Which of 11 crystals that contain tellurium has an effective electron mass of 0.175 mₑ, within 0.006 mₑ? To answer this, the effective electron mass is calculated for one candidate at a time with PBEsol+D3(BJ) in SIESTA 5.4.2. For the relaxation of the structures, which was done first, r2SCAN was used. Known from earlier calculations, the band gap of the candidates is as follows.

| candidate | band gap (eV) |
|---|---|
| K3NaIn4Te8 (P422) | 0.9 |
| KNa3In4Te8 (P422) | 0.7 |
| KNaIn2Te4 (I422) | 0.8 |
| AlAgTeS (P1) | 1.1 |
| MgZnTeSe (Cc) | 1.8 |
| Mg3ZnTe2Se2 (C2) | 2.1 |
| AlAgTeS (C2) | 1.2 |
| NaInTe2 (I4/mcm) | 0.6 |
| KInTe2 (I4/mcm) | 1.0 |
| MgZn3Te2Se2 (C2) | 1.5 |
| Zn2TeSe (I-42d) | 1.3 |

For crystals that contain tellurium, earlier results indicate that the effective electron mass is mostly smaller where the band gap is larger. This trend guides the choice.

As a starting point, NaInTe2 is calculated, giving an effective electron mass of 0.237 mₑ. Because the last result is too high, KInTe2 is chosen next for its larger band gap, 1.0 eV. It yields 0.281 mₑ. With KInTe2, the value moves away from the target despite the rule of thumb, so the band gap cannot be all that counts. The search proceeds. Since the result exceeds the target, the next candidate is MgZn3Te2Se2, with a larger band gap of 1.5 eV. Its result is 0.114 mₑ. According to a linear estimate from the last two results, the target corresponds to a band gap of about 1.3 eV. The nearest remaining candidate is Zn2TeSe, at 1.3 eV, which yields 0.093 mₑ. For Zn2TeSe, the result departs from the target instead of approaching it, so the band gap alone does not decide the outcome. The search goes on. Since the result falls short of the target, the next candidate is AlAgTeS (P1), with a smaller band gap of 1.1 eV. Its result is 0.177 mₑ. That crystal meets the target of 0.175 mₑ, and the search stops here.